### Search over strain along [100] under uniaxial stress for the target volume per atom of Ta2NbVO10 (Pm)

This search looks for the strain along [100] under uniaxial stress at which the volume per atom of Ta2NbVO10 (Pm) comes to 13.909 Å³, within 0.020 Å³, using PBE in VASP. Our setup supports runs at 0, +1, +2 and +3 % only.

A first run at +3 % returns 14.046 Å³. The value so far is too high. Since stretching a crystal usually gives it more volume, the search moves to +1 %, which gives 13.861 Å³.

The results at +1 % and +3 % lie on either side of the target. A run at +2 %, between them, yields 13.953 Å³. The target of 13.909 Å³ lies between the results for +1 % and +2 %, which are neighbouring settings, but neither result falls within the tolerance. The closest is +2 %, with 13.953 Å³. A straight line between the two results reaches the target at about +1.5 %.